Which of 12 crystals of space group Imm2 has an effective electron mass of 0.10 mₑ, within 0.02 mₑ? The effective electron mass is calculated for one candidate at a time with LDA in VASP. The table below lists the minimum direct gap of every candidate, taken from earlier calculations.

| candidate | minimum direct gap (eV) |
|---|---|
| Zn3Be2Te4Se | 1.5 |
| BaSrZr2O6 | 3.6 |
| ScAlGaN3 | 2.0 |
| Al3Sb2As | 1.0 |
| YScGaN3 | 1.5 |
| ZnCd2Te2Se | 0.5 |
| MgZn2O3 | 1.5 |
| LaAl2BiO6 | 3.2 |
| BaSrHf2O6 | 3.9 |
| Y4Te4SeS | 0.8 |
| Al2Ga2InAs5 | 0.7 |
| Li2Bi2Se3S | 0.6 |

Among crystals of space group Imm2, a larger minimum direct gap has mostly gone with a larger effective electron mass in earlier results, and the search uses this as a guide.

The first candidate is MgZn2O3, with an effective electron mass of 0.24 mₑ.

That is too high, so a crystal with a smaller minimum direct gap comes next: Y4Te4SeS, whose minimum direct gap is 0.8 eV. It gives 0.90 mₑ.

Contrary to the rule of thumb, Y4Te4SeS took the value further from the target. The minimum direct gap is evidently not the only factor, and the search goes on. Since the value is too high, the search turns to a smaller minimum direct gap, choosing ZnCd2Te2Se (0.5 eV). It gives 0.06 mₑ.

Joining the last two results with a straight line points to a minimum direct gap of roughly 0.5 eV. Of those left, Li2Bi2Se3S, at 0.6 eV, is nearest. It gives 0.09 mₑ.

That matches the target of 0.10 mₑ, and the search stops with this crystal.